A series of PBEsol calculations in Quantum ESPRESSO was undertaken to establish the pressure at which the density of Hf3Nb2N5 (R-3m) lies within 0.02 g/cm³ of 12.17 g/cm³. Runs are possible at 0, 3, 6 and 12 GPa and at no other settings.

The initial run was made at 0 GPa and produced 11.94 g/cm³. It is established that pressure raises the density. Given that the value so far is too low, the next setting to examine is 6 GPa, and its result is 12.16 g/cm³. The result is within the tolerance, so no further runs are required.